Search over strain along [1-100] under uniaxial stress for the minimum direct gap of AlBAs2 (R3m)

This search looks for the strain along [1-100] under uniaxial stress that gives AlBAs2 (R3m) a minimum direct gap of 1.078 eV, with a tolerance of 0.020 eV. All runs use HSE06@PBE in GPAW. The crystal structures were relaxed beforehand with PBE. Runs are available only at 0, +1.2, +2.4 and +3.6 %.

A first calculation at 0 % yields 1.200 eV. The starting setting lay at the limit of the range, and its value exceeded the target. All remaining candidates lay on one side of it. +2.4 % was tried next and gave 0.966 eV. By a straight line through the two latest values, the target lies at about +1.3 %. At +1.2 %, the nearest setting, the result is 1.087 eV. This is within the tolerance. The search ends after three runs.

The complete sequence of runs is given in the following table.

```
strain (%)	minimum direct gap (eV)
0	1.200
2.4	0.966
1.2	1.087
```